This search looks for the biaxial strain in its plane at which the work function of Hf2VSe6 (single layer) equals 5.28 eV within 0.01 eV. Each run is a PBEsol calculation in GPAW. In this workflow I am limited to the settings -2.4, -1.2, 0 and +2.4 %.

I start at 0 %, which gives 5.42 eV. Too high so far. I need a second point to see the direction, and the run at -1.2 % gives 5.35 eV.

A linear estimate from the last two runs puts the target near -2.4 %, so I run at -2.4 %, the closest setting available. It gives 5.28 eV. This result is close enough to the target of 5.28 eV, and I end the search after three runs.